This search varies the share of Zn replaced by Mg for ZnO (rock salt) until its Debye temperature comes within 20 K of 558 K. Each run uses MACE-MPA-0 in MACE 0.3.16. Runs are possible only at 0, 25, 50, 75 and 100 %.

The first run, at 50 %, gives 639 K. This exceeds the target, but one result cannot say which way to move. A second run at 75 % gives 744 K. A straight line through the last two results puts the target at roughly 31 %. At 25 %, the nearest setting available, the value is 555 K. This lies within the tolerance, so the search ends after three runs.